## Searching crystals of space group P2/m for a wanted volume per atom

The question was which of these 13 crystals of space group P2/m has a volume per atom of 15.26 Å³, give or take 0.40 Å³. I ran the candidates one by one with MACE-MPA-0 in MACE 0.3.16. Here are the candidates with their known mean atomic masses:

| candidate | mean atomic mass (u) |
|---|---|
| ScGaCu2O4 | 38.22 |
| Al5Cd | 41.22 |
| ZnGaHgSb2 | 115.84 |
| TiNb3 | 81.65 |
| ZrNb2Mo3C6 | 53.08 |
| ZrHfNb2Se8 | 90.61 |
| ReWMoO9 | 50.83 |
| Al5Co | 32.31 |
| Ti3Al2Cu | 43.52 |
| Ti2FeMo | 61.88 |
| Co4PdPt2Rh | 104.40 |
| SrLi8CdB4O12 | 18.88 |
| YSc4GaN6 | 35.21 |

For crystals of space group P2/m, earlier results show a clear trend. A higher mean atomic mass usually means a larger volume per atom. So I picked candidates with that in mind. The first candidate was SrLi8CdB4O12. Its volume per atom came out at 10.70 Å³. That falls short. A crystal with a higher mean atomic mass should help, so I ran ReWMoO9, whose mean atomic mass is 50.83 u. It gave 15.48 Å³. That matches 15.26 Å³ within the tolerance. This is the one. It took two runs.